This section describes how I searched for the pressure at which the lattice parameter a of ZnGeN2 (P-6m2) equals 3.200 Å within 0.003 Å, with calculations at the PBE+D3(BJ) level in GPAW 26.7.0. Only 0, 4, 8 and 12 GPa can be used as settings.

I started at 0 GPa, which gives 3.259 Å.

At this point the result was too high. It is known that pressure usually shortens the lattice parameters, so the next run used 8 GPa and gave 3.216 Å.

Drawing a straight line through the two most recent results puts the target at roughly 11.0 GPa. The nearest setting I can use is 12 GPa. It gives 3.199 Å.

This is within the tolerance of the target, so I stopped the search here.